Screening single layers for a target electron affinity

I looked for an electron affinity of 4.54 eV, within 0.05 eV, among 8 single layers. Each candidate was calculated in turn, using HSE06@PBE in GPAW. I didn't relax the structures with the method used here. They had been relaxed with rev-vdW-DF2 beforehand. Earlier calculations give the band gap for each candidate:

```
candidate	band gap (eV)
GeI2	2.9
BP	1.4
WTeSe	1.9
CdPbBr4	3.8
Sb4Te3Se3	1.0
BAs	1.2
Ge2Sb2Se5	0.9
BN	5.7
```

Among single layers, a larger band gap mostly goes with a smaller electron affinity. That guides the choice here.

First up was BN. The result was 0.98 eV. The value was too low, so the next candidate needed a smaller band gap. Sb4Te3Se3 has 1.0 eV. Its result was 4.34 eV. The result was below the target. So I went to a smaller band gap and chose Ge2Sb2Se5 (0.9 eV). That gave 4.54 eV. That matches 4.54 eV within the tolerance. This is the one. It took three runs.